This section searches 11 crystals that contain aluminium for one with an elastic constant C13 of 26.65 GPa, to within 3.00 GPa. Candidates are calculated one at a time with PET-MAD-S 1.6+D3(BJ) in UPET.

Earlier calculations give the formation energy for each candidate, as shown in the following table.

| candidate | structure | formation energy (eV/atom) |
|---|---|---|
| AlGa3TlN5 | R3m | -0.5175 |
| Al4GaInAs6 | P3m1 | -0.5095 |
| Al4GaAsP4 | R3m | -0.6481 |
| Al3GaPN3 | P6_3mc | -1.0697 |
| AlTlAsP | P3m1 | -0.2020 |
| InAlSb2 | P-4m2 | -0.2039 |
| AlGa2P3 | P3m1 | -0.5857 |
| Al5GaN6 | P31m | -1.5316 |
| AlGa4As5 | I-4 | -0.4719 |
| AlGa3TlSb5 | R3m | -0.1303 |
| Al4Se3S | P-6m2 | -0.8638 |

The choice was guided by a trend seen in earlier results for crystals that contain aluminium, namely that a higher formation energy mostly comes with a lower elastic constant C13. The first calculation is made for Al5GaN6 and gives 98.20 GPa. With the result too high, AlGa3TlN5 is chosen next for its higher formation energy of -0.5175 eV/atom. It gives 86.44 GPa. The value exceeds the target, and the search therefore moves to a higher formation energy. For AlGa3TlSb5, with a formation energy of -0.1303 eV/atom, the result is 26.57 GPa. With this result the search is complete: this crystal is the one that was looked for, and it took three runs to find it.